## Thickness of a film with (110) faces required for a given electron affinity of LiF (rock salt)

This section determines the thickness of a film with (110) faces for which the electron affinity of LiF (rock salt) is 0.656 eV within 0.005 eV. All runs use r2SCAN in VASP. Runs are available at 4.3, 7.2, 10.1 and 12.9 Å and at no intermediate or further settings.

Starting at 7.2 Å, the calculated value is 0.582 eV.

The result is too low. A second run at 4.3 Å is needed to see the direction of the change and gives 0.659 eV. The result is within the tolerance, which ends the search. In total, two runs were needed.